The target is an electron affinity of 4.42 eV for BiSb3Te4Se2 (single layer), with an accepted deviation of 0.01 eV. The required strain along a shortest lattice vector under uniaxial stress is found from a series of PBEsol calculations in PySCF. Calculations can be performed only at -0.5, 0, +0.5 and +1 %.

Starting at +1 %, the first result is 4.49 eV.

With the first run made at a limit of the range and its value too high, settings on only one side are left for consideration. 0 % is selected next. The result is 4.42 eV. This is within the tolerance around the target of 4.42 eV, and the search is ended after two runs.